A band gap target and a screen of crystals of space group Cmc2_1

Which of these 10 crystals of space group Cmc2_1 has a band gap of 3.9 eV, give or take 0.1 eV? One candidate at a time, GLLB-SC calculations in GPAW answer that. For the structures themselves, a prior relaxation with PBEsol was used.

For all candidates, the mean atomic mass is known beforehand:

\begin{tabular}{lr}
\hline
candidate & mean atomic mass (u) \\
\hline
K2S3 & 34.88 \\
Cs2S3 & 72.40 \\
Ba2CaAs2 & 92.92 \\
K2Se3 & 63.02 \\
Al2O3 & 20.39 \\
AlGa2N3 & 34.74 \\
Ti2N2O & 27.95 \\
Rb2S3 & 53.42 \\
Rb2Se3 & 81.57 \\
Al2InN3 & 35.13 \\
\hline
\end{tabular}

Earlier results for crystals of space group Cmc2_1 show that those with a higher mean atomic mass mostly have a smaller band gap, which helps guide the choice.

Starting with Ba2CaAs2, the result is 2.1 eV. That is too low, so a crystal with a lower mean atomic mass comes next: Cs2S3, whose mean atomic mass is 72.40 u. It gives 2.9 eV. The last two results, joined by a straight line, reach the target at a mean atomic mass of about 46.75 u. So next is Rb2S3, with 53.42 u, giving 2.8 eV. That moved away from the target for Rb2S3, so the rule based on mean atomic mass clearly has limits. Since the result is below the target, I picked Al2InN3, with a lower mean atomic mass of 35.13 u, and got 3.8 eV. This crystal matches 3.9 eV within tolerance, which ends the search.